I searched for the pressure that gives Re2Mo2Se7S (P3m1) a lattice parameter c of 25.4777 Å, accepting a deviation of 0.0500 Å. All runs used r2SCAN+D3(BJ) with VASP 6.6.1. Please keep in mind that only 0, 2, 4 and 6 GPa can be computed. Intermediate settings are not accessible.

At 4 GPa, the calculation gives 24.6711 Å.

At this point the result is too low. It is known that pressure usually shortens the lattice parameters, so the search moves to 0 GPa. This gives 25.4748 Å. This agrees with 25.4777 Å within the tolerance, so no further runs are needed.